## Screening crystals that contain tungsten for a wanted Drude plasma energy

The task is to pick, from 14 crystals that contain tungsten, a crystal whose Drude plasma energy is 4.98 eV, within 0.20 eV. The Drude plasma energy is computed with PBE in Quantum ESPRESSO, one candidate after another.

The table below lists the volume per atom of each candidate, as known from earlier calculations.

| candidate | volume per atom (Å³) |
|---|---|
| WC (WC type) | 10.529 |
| WMo (CsCl type) | 15.914 |
| NbW (Cmmm) | 16.948 |
| TiAlWMo (F-43m) | 15.733 |
| InW3 (Fm-3m) | 17.154 |
| VWAsC (R3m) | 12.901 |
| NbWCN (P3m1) | 10.784 |
| VWCN (R3m) | 9.899 |
| NbW3 (Cu3Au type) | 16.956 |
| HfWCN (P3m1) | 11.336 |
| AgW3 (Cu3Au type) | 16.137 |
| TaW3 (P2/m) | 16.516 |
| In3W (Fm-3m) | 21.742 |
| W3Mo (P2/m) | 16.032 |

In crystals that contain tungsten, the volume per atom and Drude plasma energy have tended to move together in earlier results: a larger volume per atom mostly means a higher Drude plasma energy. That guides the search.

First up is NbWCN, and its Drude plasma energy is 3.67 eV. That falls short, so the next candidate is HfWCN, with a larger volume per atom of 11.336 Å³. Its result is 3.59 eV. With HfWCN the value went the wrong way, contrary to the expected trend. The volume per atom clearly does not determine everything. Since the result is too low, I moved to a crystal with a larger volume per atom, namely VWAsC (12.901 Å³), which gives 3.67 eV. This is too low. Going to a larger volume per atom leads to TiAlWMo, at 15.733 Å³, which gives 3.54 eV. The result for TiAlWMo moved away from the target, against the rule of thumb, so the volume per atom is not the only thing that matters here. Since the result is too low, I moved to a crystal with a larger volume per atom, namely InW3 (17.154 Å³), which gives 4.55 eV. Too low, so the next choice is In3W, whose volume per atom is larger at 21.742 Å³. The result is 5.06 eV. That is within tolerance, so this crystal is the answer to the search.